The target is a density of 6.23 g/cm³ for La5Si3 (P6_3/mcm), with a tolerance of 0.07 g/cm³. We vary the pressure and calculate each setting with PBEsol in the unnamed plane-wave code. Only the settings -2, -1, 0, 0.3, 0.7, 1.5, 3, 5, 7.5 and 10 GPa can be computed, and the search is restricted to these values.

At 7.5 GPa, the first calculation gives 6.53 g/cm³.
The result so far is too high, and pressure raises the density. On that basis the search continues with 1.5 GPa, which returns 5.84 g/cm³.
A linear estimate from the last two runs puts the target near 4.89 GPa. We run at 5 GPa, the closest setting available, and get 6.25 g/cm³.
With this result inside the tolerance, the search is complete. It took three runs in total.

For reference, every run is collected in the following table in the order it was carried out.

| pressure (GPa) | density (g/cm³) |
|---|---|
| 7.5 | 6.53 |
| 1.5 | 5.84 |
| 5 | 6.25 |